Among 9 crystals of space group P6_3/mmc, I searched for one whose bulk modulus is 78.77 GPa to within 8.00 GPa. Each candidate was calculated separately with LDA in the unnamed plane-wave code.

Earlier calculations provide the mean nearest-neighbour distance for all candidates. I list them here.

```
candidate,mean nearest-neighbour distance (Å)
Na2MgHg,2.964
Na2MgZn,2.921
TaPbS2,2.552
ScAlO3,1.894
TaC,2.111
Al,2.819
NbPbS2,2.551
Na2MgCd,3.013
MnPtGe,2.524
```

Earlier results for crystals of space group P6_3/mmc link the two properties: a larger mean nearest-neighbour distance mostly means a lower bulk modulus. I pick the candidate accordingly.

I started with MnPtGe and obtained 164.72 GPa. Since the value exceeds the target, I took Al, whose mean nearest-neighbour distance is larger at 2.819 Å. The result was 83.33 GPa. With this result inside the tolerance, I have found the crystal, after two runs.